## Share of Al replaced by B needed for a given lattice parameter c in AlN (wurtzite)

Question: at which share of Al replaced by B does the lattice parameter c of AlN (wurtzite) reach 4.61 Å, within 0.09 Å? Calculations with PBEsol in VASP 6.6.1 answer it. Only the settings 0, 16.7, 66.7, 83.3 and 100 % are available for runs.

At 100 % the first run gives 4.21 Å.
Since the first run sat at one end of the range and came out too low, only the settings on the opposite side are left. 66.7 % is next and gives 4.38 Å.
The last two runs give a linear estimate of about 22 %. At 16.7 %, the nearest available setting, the result is 4.83 Å.
The target 4.61 Å lies between the results of the neighbouring settings 16.7 % and 66.7 %, yet both miss the tolerance. Closest: 16.7 %, giving 4.83 Å. Linear interpolation puts the target at about 41 %.